For ZrHfIn2Si2 (P-3m1), where does the lattice parameter c hit 5.77 Å, to within 0.01 Å, as we vary the pressure? We find out with PET-OMAD-S in UPET 0.3.1. Now, runs can be done at 0, 2, 4, 6 and 8 GPa, but not at any other setting.

First we try 0 GPa. That gives 5.89 Å. What we have so far is too high. Physics helps here: pressure usually shortens the lattice parameters. Following that, the next setting is 4 GPa, and it gives 5.83 Å.

A straight line through the last two runs reaches the target at about 8.0 GPa. The nearest setting we can use is 8 GPa, and it gives 5.77 Å. This lands close enough to 5.77 Å, so we are done after three runs.